Which share of Zn replaced by Mg gives Zn3CdSe4 (P-43m) a formation energy of -0.8078 eV/atom, allowing 0.0200 eV/atom? The answer comes from calculations with PBE, run in VASP 6.6.1. Runs can only be done at 0, 33.3, 66.7 and 100 %. Nothing in between is available.

We start at 0 % and obtain -0.6731 eV/atom. With the first run at an extreme setting giving too high a value, there was only one way to go, and 66.7 % was run next, giving -0.9491 eV/atom. Joining the last two results by a straight line gives about 33 % for the target. At 33.3 %, the nearest setting, the result is -0.8087 eV/atom. This meets the tolerance, which ends the search after three runs.